Screening crystals of space group I-4m2 that contain carbon for a target density of states near the Fermi level

The workflow calculates the density of states near the Fermi level of 12 crystals of space group I-4m2 that contain carbon, one at a time. It stops when a result lies within 0.02 states/eV per atom of 0.74 states/eV per atom. The calculations use PBE in GPAW. For each candidate, the volume per atom is already known from earlier calculations. The table shows these values.

| candidate | volume per atom (Å³) |
|---|---|
| Ge2Sn3C | 24.8 |
| Ge5C | 19.7 |
| GeSn3C2 | 20.2 |
| WMoC | 12.4 |
| GePb3C2 | 23.5 |
| ZrZnAgC2 | 19.1 |
| TiMoC | 13.0 |
| Ge2Pb3C | 28.1 |
| Si3GeC2 | 13.5 |
| VMoC | 12.0 |
| Si2GeSnC2 | 15.8 |
| Ti4CS | 15.5 |

In earlier results for crystals of space group I-4m2 that contain carbon, the volume per atom and the density of states near the Fermi level mostly move in opposite directions. Candidates with a larger volume per atom are therefore expected to have a lower density of states near the Fermi level. This guides the choice.

Candidate one is Ge2Pb3C. It yields 0.33 states/eV per atom. The value falls short of the target. A crystal with a smaller volume per atom is chosen next: ZrZnAgC2, at 19.1 Å³. It gives 0.44 states/eV per atom. The value is too low. VMoC is calculated next, because its volume per atom of 12.0 Å³ is smaller. The result is 0.75 states/eV per atom. The target of 0.74 states/eV per atom is met by this crystal. The search stops after three runs.